The task: find one of 12 films with (111) faces that contain iridium whose density of states near the Fermi level is 0.970 states/eV per atom, within 0.030 states/eV per atom. We calculate candidates one by one with PBE in Quantum ESPRESSO.

Earlier calculations give the mean nearest-neighbour distance of each candidate. The table lists them.

```
candidate       crystal structure                     film  mean nearest-neighbour distance (Å)
Ni2Ir4P3(111)                   –  10 Å, Ni at the surface                                2.365
Zr2Al3Ir3(111)                  –   9 Å, Al at the surface                                2.716
Nb2Rh3Ir3(111)                  –   9 Å, Rh at the surface                                2.638
Ir4Ru2P3(111)                   –  10 Å, Ru at the surface                                2.398
Rh2Ir4P3(111)                   –  10 Å, Rh at the surface                                2.400
Ir(111)                       fcc                   11.2 Å                                2.702
ZrIr3(111)             Cu3Au type                   13.8 Å                                2.767
Ir2P(111)                       –  10 Å, Ir at the surface                                2.391
Nb2Co3Ir3(111)                  –   9 Å, Co at the surface                                2.563
Zr2Cd3Ir3(111)                  –   9 Å, Cd at the surface                                2.687
Zr2Ir3Ru3(111)                  –   9 Å, Ru at the surface                                2.732
Co2Ir4P3(111)                   –  10 Å, Co at the surface                                2.369
```

We draw on earlier results for films with (111) faces that contain iridium. In these, a larger mean nearest-neighbour distance mostly means a higher density of states near the Fermi level. That steers the choice.

The search begins with Co2Ir4P3(111), at a density of states near the Fermi level of 0.900 states/eV per atom.

We need a higher value, so we move to a larger mean nearest-neighbour distance. Rh2Ir4P3(111) has 2.400 Å and gives 0.358 states/eV per atom.

Against expectation, Rh2Ir4P3(111) takes us further from the target. Other factors besides the mean nearest-neighbour distance matter. We keep searching. We need a higher value, so we move to a larger mean nearest-neighbour distance. Zr2Al3Ir3(111) has 2.716 Å and gives 0.534 states/eV per atom.

The result lies below the target. The next candidate needs a larger mean nearest-neighbour distance. We take ZrIr3(111) (2.767 Å) and get 0.962 states/eV per atom.

This is the crystal we are looking for, so the search ends.